Our question concerns SiC (zinc blende): what share of Si replaced by Ge brings its volume per atom to 10.746 Å³, give or take 0.090 Å³? To find out, we run MACE-MPA-0+D3(BJ) calculations in MACE. The set of possible settings is fixed: runs can be made at 0, 25, 50, 75 and 100 %, but not at any other value.

At 100 %, where we start, the calculation gives 12.120 Å³. Since the first run already sat at an end of the range and came out too high, the search can only move the other way. 50 % gives 11.193 Å³. If we draw a straight line through the two most recent results, it meets the target near 26 %. We therefore run at 25 %, the closest setting we can use, and get 10.719 Å³. The result is within the accepted tolerance, so we can stop.